**SiC (P6_3mc): mean nearest-neighbour distance as controlled by biaxial strain in the (0001) plane**

The aim is to find the biaxial strain in the (0001) plane at which SiC (P6_3mc) has a mean nearest-neighbour distance of 1.9050 Å (tolerance 0.0005 Å). Calculations were run with PBE in GPAW. The available settings are limited to -0.8, 0, +0.8 and +1.6 %.

Run 1 is at 0 % and gives 1.8983 Å.

The current value is too low, and stretching a crystal usually moves its atoms apart. The search therefore continued with +0.8 %, which produced 1.9035 Å.

The direction was correct but the step too short. A run at +1.6 % returns 1.9047 Å.

That lies close enough to 1.9050 Å, and the search stops after three runs.